# Share of P replaced by As as a handle on the lattice parameter a of In4SbP3 (I-42m)

Here's the question: at which share of P replaced by As does the lattice parameter a of In4SbP3 (I-42m) reach 6.246 Å, to within 0.008 Å? We answer it with MACE-MPA-0 calculations in MACE. The runs available to us cover 0, 33.3, 66.7 and 100 %, and nothing in between.

First we try 0 %, which gives 6.136 Å.

Look at where we started: an end of the range, and the value was already too low. Only one direction is left, so we go to 66.7 %, which gives 6.241 Å. Close enough to 6.246 Å, and the search ends after two runs.